Worked solution: a target bulk modulus among crystals that contain titanium

I search 12 crystals that contain titanium for a bulk modulus of 160.19 GPa, allowing 7.00 GPa. One candidate at a time, I compute the bulk modulus with PBEsol in VASP 6.6.1. Earlier calculations give the volume per atom of each candidate, as listed below.

```json
[
  {"candidate": "Ti2ZnPd (P4/mmm)", "volume per atom (Å³)": 15.103},
  {"candidate": "TiIr3 (Cu3Au type)", "volume per atom (Å³)": 14.095},
  {"candidate": "TiCu4Ru (F-43m)", "volume per atom (Å³)": 12.325},
  {"candidate": "Ti3Ga (Fm-3m)", "volume per atom (Å³)": 15.720},
  {"candidate": "Ti2CoAuGe2 (Pmn2_1)", "volume per atom (Å³)": 14.748},
  {"candidate": "Ti2IrSi2 (P4/mbm)", "volume per atom (Å³)": 14.385},
  {"candidate": "TiV2CN2 (P-6m2)", "volume per atom (Å³)": 8.971},
  {"candidate": "SrCaTi2O6 (P4/mmm)", "volume per atom (Å³)": 11.596},
  {"candidate": "CaHfTiPbO6 (Pm)", "volume per atom (Å³)": 13.008},
  {"candidate": "TiPtSi2 (Pmmm)", "volume per atom (Å³)": 13.929},
  {"candidate": "TiRuTe (half-Heusler)", "volume per atom (Å³)": 18.570},
  {"candidate": "TiGeO4 (Pmmm)", "volume per atom (Å³)": 9.927}
]
```

Earlier results for crystals that contain titanium show that those with a larger volume per atom mostly have a lower bulk modulus. I use this to choose the next candidate.

First I calculate TiIr3: 328.14 GPa. The value is too high, so the next candidate is TiRuTe, with a larger volume per atom of 18.570 Å³. It yields 162.73 GPa. With this I have found the crystal for the target of 160.19 GPa after two runs.